We want to find the biaxial strain in the (100) plane at which Sr2HfNbO6 (I4/m) has a density of 6.862 g/cm³, to within 0.010 g/cm³. The calculations use PBEsol in VASP. In this set of calculations, runs are possible at -2.25, -1.5, -0.75 and 0 % and nowhere in between.

The first run, at 0 %, gives 6.837 g/cm³.

We are too low at the moment. Recall that stretching a crystal usually lowers its density. Following that, we try -1.5 % next, which gives 6.955 g/cm³.

The runs at -1.5 % and 0 % fall on either side of the target. A run at -0.75 %, in between, gives 6.896 g/cm³.

No setting works here. The settings -0.75 % and 0 % are neighbours, and the target 6.862 g/cm³ falls between their results without either being close enough. The best we can do is 0 %, at 6.837 g/cm³. Interpolating linearly, the target would be hit at about -0.32 %.